For 11 crystals that contain lead, r2SCAN calculations in the unnamed code determine the band gap one crystal at a time until one matches 2.90 eV within 0.10 eV.

Earlier calculations supply these values of the formation energy for the candidates:

```
candidate	structure	formation energy (eV/atom)
ZrHfPb2O6	Fm-3m	-2.69
SiSn2PbO8	Cmmm	-1.81
Pb4TeS3	R-3m	-0.63
SiPb2O4	I4/mmm	-1.80
HfTiPb2O6	I4mm	-2.64
BaPbO3	cubic perovskite	-1.90
CaZr2PbO6	P4/mmm	-3.03
Zr3HfPb8	Cm	-0.10
Pb3SeS2	I4/mmm	-0.68
Pb2Se3S	R-3m	-0.11
ZnPbSeS	P4/mmm	-0.40
```

Among crystals that contain lead, a higher formation energy mostly goes with a smaller band gap, according to earlier results. The search uses this to pick candidates.

We start with Pb3SeS2, whose band gap comes out as 0.64 eV. That is too low, so the next candidate has a lower formation energy: HfTiPb2O6, at −2.64 eV/atom. It gives 2.64 eV. The last two results, joined by a straight line, point to a formation energy of about −2.89 eV/atom. Of the candidates left, CaZr2PbO6 lies closest with −3.03 eV/atom. It gives 3.36 eV. From a straight line through the last two points, the target lies at a formation energy near −2.78 eV/atom. The nearest remaining crystal, ZrHfPb2O6 at −2.69 eV/atom, returns 2.89 eV. The result falls within the tolerance of the target, so this crystal is the one sought, found after four runs.